The question is which of these 10 crystals that contain titanium has a shear modulus of 100 GPa, within 2 GPa. The shear modulus is calculated with PET-MAD-S 1.6 in UPET, one candidate at a time. The table lists the volume per atom for each candidate, as obtained in earlier calculations.

| candidate | structure | volume per atom (Å³) |
|---|---|---|
| TiWN | P4/nmm | 12.0 |
| Ti2NbGe6 | C222 | 15.9 |
| ZrHf4TiN4 | Pm | 13.6 |
| TiSi | Pnma | 14.8 |
| ZrTiPt2Si4 | Pm | 15.1 |
| Ti3Cu4W | I4mm | 14.0 |
| Ti4AlInN2 | P-6m2 | 13.8 |
| ZrHf2TiCu4Si8 | I4mm | 14.8 |
| Ti2ZnSi | Pmmm | 14.8 |
| TiVW2C2 | Pm | 12.1 |

Earlier results for crystals that contain titanium show that those with a larger volume per atom mostly have a lower shear modulus. That guides the choice of the next candidate.

1. The search begins with Ti2NbGe6, which gives 88 GPa.
2. Since the value falls short, a candidate with a smaller volume per atom comes next. That is ZrTiPt2Si4 (15.1 Å³), which gives 60 GPa.
3. ZrTiPt2Si4 broke the rule of thumb and moved the result away from the target, so more than the volume per atom is involved. The search continues. To bring the value up, the next candidate has a smaller volume per atom: TiVW2C2 (12.1 Å³). The result is 104 GPa.
4. To bring the value down, the next candidate has a larger volume per atom: ZrHf4TiN4 (13.6 Å³). The result is 99 GPa.

With this result inside the tolerance, the search is complete after four runs.